This search looks for the biaxial strain in the (100) plane giving Nb3Ga3N8 (Pm) an in-plane stress of 1.9 GPa, with a tolerance of 0.4 GPa. Each run is a PBE calculation in Quantum ESPRESSO. Only -2, -1, +1 and +2 % are on offer as run settings.

At +2 % the calculation returns 3.5 GPa. -1 % was chosen next because more stretching needs more tensile stress and the last value was too high. It comes out at -1.7 GPa. A straight line through the last two runs reaches the target at about +1.1 %. The nearest setting available is +1 %, which gives 1.7 GPa. This meets the target of 1.9 GPa to within the tolerance, and the search ends.